### Which of the crystals that contain bismuth has the volume per atom we want

The task is to find, among 13 crystals that contain bismuth, one with a volume per atom of 15.022 Å³, give or take 1.000 Å³. Candidates are calculated one by one with PBE in VASP 6.6.1. The candidates and their known values of mean atomic mass are these:

\begin{tabular}{lr}
\hline
candidate & mean atomic mass (u) \\
\hline
NbBiTe2 (P-3m1) & 139.27 \\
ScFeBi2O6 (Cm) & 61.48 \\
PtBi4 (P4/nbm) & 206.20 \\
GaIn2Bi3 (P3m1) & 154.38 \\
DyFe4Bi12 (Immm) & 170.21 \\
Sr6BiPN2 (Fm-3m) & 79.37 \\
AlFeBi2O6 (Amm2) & 59.68 \\
Ca3Ag3BiP2 (P-6) & 79.42 \\
TaBiSe4 (I4\_1/a) & 117.64 \\
Ba3Ca2Bi3 (P-4m2) & 139.89 \\
Rb6NiHgBi4 (Pmmn) & 134.00 \\
Rb4NiBi2 (C222\_1) & 116.93 \\
TaBiS4 (Cmmm) & 86.36 \\
\hline
\end{tabular}

Earlier results for crystals that contain bismuth show that those with a higher mean atomic mass mostly have a larger volume per atom as well, which helps to guide the choice.

The first candidate is GaIn2Bi3, with a volume per atom of 38.052 Å³.

Since the value is above the target, a crystal with a lower mean atomic mass comes next. ScFeBi2O6, whose mean atomic mass is 61.48 u, yields 14.769 Å³.

This is the crystal being sought, so the search ends here.